At what strain along [001] under uniaxial stress does Si5GeN8 (Pm) get a band gap of 3.94 eV, within 0.01 eV? Calculations with PBE in CP2K 2026.2 answer that. The available runs are at -2.25, -1.5, -0.75 and 0 %, and computing at any other setting was not possible.

I began at 0 % and got 4.03 eV. With the first run at the end of the range already too high, the search could only move one way. Running −0.75 % gave 4.01 eV. Right direction, not far enough. Going further to −1.5 % gives 3.97 eV. A straight line through the last two runs reaches the target at about −2.06 %. The nearest available setting is −2.25 %, which gives 3.93 eV. Close enough: the result is within tolerance, and four runs were needed in total.